We seek, among 11 point defects in crystals that contain copper, a crystal whose change in volume per atom is 1.3 % to within 0.2 %. Each candidate is calculated in turn using vdW-DF-cx in SIESTA 5.4.2.

Values of distance to the site's neighbours for the candidates, known from earlier calculations, are given in the table.

| candidate | crystal structure | defect | mean distance to neighbours (Å) |
|---|---|---|---|
| SrCu2Sb2 | P4/nmm | 12.5% Bi | 2.7689 |
| GaCuI4 | C2/m | 25% Si | 2.9050 |
| ZnCu | CsCl type | 25% Fe | 2.5129 |
| InCuAgPt | Pmmm | 25% Zn | 2.8373 |
| ScGaCu2O4 | P-3m1 | Zn-doped, cell of 32 atoms | 2.1160 |
| Co3Cu | P-6m2 | 16.7% Ni | 2.4539 |
| Li4CuAgBi2 | R3m | 25% Sn | 2.9941 |
| Cu | fcc | 12.5% Ag | 2.5793 |
| CdCu2SnO4 | C2/m | 12.5% Zn | 1.8878 |
| Cu5Au2Pd | P4/mmm | 25% Hg | 2.6742 |
| ZnCuO2 | R3m | 14.3% In | 2.0943 |

In earlier results for point defects in crystals that contain copper, crystals with a larger distance to the site's neighbours mostly have a smaller change in volume per atom. This rule, which applies to point defects in crystals that contain copper, directs the search. The first candidate is Zn-doped ScGaCu2O4. Its change in volume per atom comes out as 0.5 %. The result is below target, so a smaller distance to the site's neighbours is called for. CdCu2SnO4 with 12.5% Zn has 1.8878 Å and comes out at 1.2 %. The result for CdCu2SnO4 with 12.5% Zn, 1.2 %, satisfies the condition. The search ends after two runs.